# Matching a wanted longitudinal speed of sound within crystals of space group I4/mmm

The task is to find, among 8 crystals of space group I4/mmm, a crystal whose longitudinal speed of sound is 4.99 km/s within 0.20 km/s. Calculations with PBEsol in VASP treat one candidate after another.

The table below gives the known mean atomic mass of every candidate.

```
candidate  mean atomic mass (u)
MoSi2                     50.71
Ti2N2O                    27.95
Zr2TiC3                   44.39
K2HgO2                    62.16
NbW2                     153.53
Rb2HgO2                   80.70
Ti2VCN2                   31.12
Na2HgO2                   55.71
```

Within crystals of space group I4/mmm, earlier results link a higher mean atomic mass to a lower longitudinal speed of sound in most cases. This points the search to the next candidate.

The calculation for K2HgO2, the first candidate, gives 3.30 km/s.

The result is below the target. We turn to Zr2TiC3, whose mean atomic mass is lower at 44.39 u, and obtain 8.67 km/s.

A straight line through the last two results puts the target at a mean atomic mass of about 56.57 u. Of the remaining candidates, Na2HgO2 comes nearest, with 55.71 u, and it gives 3.60 km/s.

The last two results, joined by a straight line, reach the target at a mean atomic mass of about 52.61 u. Next comes MoSi2, the closest left at 50.71 u, which gives 8.64 km/s.

No crystal meeting the condition was found in four runs. Taken together with the guiding rule, the results narrow the wanted mean atomic mass to the interval between 50.71 u and 55.71 u. The untried candidates all lie outside it, so the search ends. The closest value obtained was 3.60 km/s, for Na2HgO2.